To find the share of Cr replaced by W that brings the longitudinal speed of sound of Cr (bcc) to 5.423 km/s (within 0.060 km/s), I ran a series of PBEsol calculations with VASP. The settings available are 0, 25, 50, 75 and 100 %. No other values can be run.

The run at 25 % is the starting point, and it yields 6.355 km/s. Too high, but a single run doesn't show the trend. A second run at 75 % gives 5.412 km/s. That meets the target within the tolerance, and the search ends here.